We want the strain along [1-100] under uniaxial stress at which SiC (R3m) has a volume per atom of 10.17 Å³, to within 0.01 Å³. The runs below use PET-MAD-S 1.6 in UPET 0.3.1. Only the settings -3, -2, -1 and 0 % can be used here, so any value in between has to be judged from these runs.

We start at -1 %. This gives 10.28 Å³. At this point the result is too high. It is known that stretching a crystal usually gives it more volume. Following that, the next run uses -3 %, and the value there is 10.14 Å³.

The target is bracketed by -3 % and -1 %. A run at -2 %, in between, gives 10.21 Å³. The target of 10.17 Å³ is bracketed by -3 % and -2 %, two neighbouring settings, and no available setting hits it within the tolerance. We report -3 % as the closest, at 10.14 Å³. Drawing a straight line between the two results gives a crossing at about -2.6 %.

The table below lists all runs described above, in the order in which they were made.

| strain (%) | volume per atom (Å³) |
|---|---|
| -1 | 10.28 |
| -3 | 10.14 |
| -2 | 10.21 |